## Matching a required ionisation energy within sheets that contain aluminium

The search covers 9 sheets that contain aluminium. Target: an ionisation energy of 5.1 eV, tolerance 0.1 eV. Each candidate is calculated separately with LDA in GPAW. Structures: relaxed in advance with PBEsol, not with the method used for these values.

Band gap for each candidate, from earlier calculations:

<table>
<tr><th>candidate</th><th>band gap (eV)</th></tr>
<tr><td>AlBSb2</td><td>0.65</td></tr>
<tr><td>AlBP2</td><td>1.71</td></tr>
<tr><td>Al2PN</td><td>1.00</td></tr>
<tr><td>Al4P3N</td><td>1.14</td></tr>
<tr><td>Al4PN3</td><td>1.69</td></tr>
<tr><td>AlBN2</td><td>4.10</td></tr>
<tr><td>AlP</td><td>2.23</td></tr>
<tr><td>AlBAs2</td><td>1.39</td></tr>
<tr><td>AlN</td><td>3.60</td></tr>
</table>

Guide for sheets that contain aluminium: a larger band gap mostly means a higher ionisation energy, according to earlier results.

1. Candidate 1: AlBP2. Result: 5.3 eV.
2. The result is above the target, so the next candidate has a smaller band gap: Al2PN, at 1.00 eV. It gives 4.8 eV.
3. A straight line through the last two results places the target at a band gap of about 1.43 eV. Of the remaining candidates, AlBAs2 is nearest, at 1.39 eV, and gives 5.2 eV.

This crystal satisfies the requirement, so no further candidates are checked. Total: three runs.